Among 13 films that contain iodine, which reaches a surface energy of 0.23 J/m² to within 0.03 J/m²? UPET calculations with PET-OMAD-S, one candidate at a time, will tell.

For every candidate, the mean nearest-neighbour distance is already available from previous calculations and is listed below.

```
candidate       crystal structure    film  mean nearest-neighbour distance (Å)
PdPtSbI(11-20)               P3m1   6.3 Å                                2.662
Li3ICl2(100)               I4/mmm   3.9 Å                                2.424
AlCu2IN2(100)               I-4m2   5.7 Å                                2.080
BaSrPI(11-20)                 R3m   9.2 Å                                3.038
CsI3(010)                    Pnma   6.8 Å                                3.135
LuCuIN(11-20)                P3m1   5.6 Å                                2.092
InAg2IN2(100)               I-4m2   8.5 Å                                2.267
CuI(110)              zinc blende  14.7 Å                                2.546
PtI2(010)                  P2_1/c   8.5 Å                                2.599
Cu2IN(100)                  I-4m2   3.5 Å                                1.943
YTi2S4I(101)               P4/mmm   4.1 Å                                2.396
Cs2SnI6(111)                Fm-3m  13.3 Å                                3.111
LiI(110)                rock salt  10.6 Å                                2.831
```

Among films that contain iodine, a larger mean nearest-neighbour distance has mostly gone with a lower surface energy in earlier results, and the search uses this.

PtI2(010) comes first and gives 0.34 J/m².

The result is above the target. We move to a larger mean nearest-neighbour distance and take LiI(110) (2.831 Å), which gives 0.23 J/m².

This crystal matches the target value 0.23 J/m², so the search stops after two runs.